# Search among films that contain aluminium for a given electron affinity

Among 16 films that contain aluminium, the workflow seeks one with an electron affinity within 0.060 eV of 4.053 eV, calculating the electron affinity with PBE in GPAW for one candidate at a time. Each candidate's band gap, as obtained in earlier calculations, is given here.

| candidate | crystal structure | film | band gap (eV) |
|---|---|---|---|
| AlGa3Bi2As2(010) | Cm | 10.8 Å | 0.44 |
| Al2PN(11-20) | R3m | 3.4 Å | 2.63 |
| Al2Ga3As5(100) | Imm2 | 4.1 Å | 1.77 |
| AlP(110) | – | 8 Å, P at the surface | 1.46 |
| TaAlO4(110) | C2/m | 7.2 Å | 4.00 |
| InAlN2(11-20) | P3m1 | 6.7 Å | 1.11 |
| Al2GaP3(11-20) | P3m1 | 7.7 Å | 1.40 |
| Al4GeO8(001) | C2/m | 22.8 Å | 1.96 |
| Al2GaAs2P(010) | Cm | 8.0 Å | 1.24 |
| Al6As5P(10-10) | P31m | 6.0 Å | 1.04 |
| AlInAsP(11-20) | R3m | 8.2 Å | 1.36 |
| YAlO3(11-20) | – | 11 Å, O at the surface | 3.96 |
| AlGaSe3(010) | Cc | 13.7 Å | 1.45 |
| Al4N3F3(100) | C2 | 16.4 Å | 1.60 |
| Al3Ga2Sb2As3(010) | Cm | 4.2 Å | 1.58 |
| Al4InAs2P3(010) | Cm | 6.0 Å | 0.49 |

In earlier results on films that contain aluminium, band gaps and electron affinities mostly move in opposite directions, a larger band gap going with a smaller electron affinity. The search relies on this.

Starting with Al3Ga2Sb2As3(010), the result is 3.718 eV. This is too low, so the next candidate has a smaller band gap: Al6As5P(10-10), with 1.04 eV. It gives 4.457 eV. Linear estimate: band gap of about 1.34 eV. Nearest remaining candidate: AlInAsP(11-20) (1.36 eV), giving 3.948 eV. The linear estimate from the last two results is a band gap of about 1.29 eV. The closest candidate left is Al2GaAs2P(010), at 1.24 eV, which gives 4.013 eV. This crystal is the one sought, and the search ends.